Shear strain between [100] and [001] as a control parameter for the mean nearest-neighbour distance of ZrS (P4/nmm)

The question addressed here is the shear strain between [100] and [001] needed for the mean nearest-neighbour distance of ZrS (P4/nmm) to reach 2.5919 Å within 0.0008 Å. It is answered by PBEsol calculations run in the unnamed code. Calculations are available only at 0, +2.25, +4.5 and +6.75 %.

The first run, at +4.5 %, gives 2.5804 Å.

The result lies below the target. To find out which way to move, a second run is made at 0 %, giving 2.5919 Å.

This result, 2.5919 Å at 0 %, meets the target of 2.5919 Å, so the search ends after two runs.